Finding the biaxial strain in the (111) plane that gives Ba2YNbO6 (Fm-3m) a target density

The target is a density of 5.816 g/cm³ for Ba2YNbO6 (Fm-3m), with a tolerance of 0.010 g/cm³. We vary the biaxial strain in the (111) plane and compute each setting with rev-vdW-DF2 in CP2K. The setup permits runs at -2, -1, 0, +1 and +2 %. No intermediate or further settings enter the calculation.

Starting at +1 %, we find 5.887 g/cm³. So far the value is too high. We know that stretching a crystal usually lowers its density. The next run therefore uses +2 % and returns 5.812 g/cm³. That meets the tolerance, so no further run is needed. Interpolating between the runs, we place exactly 5.816 g/cm³ at about +1.95 %.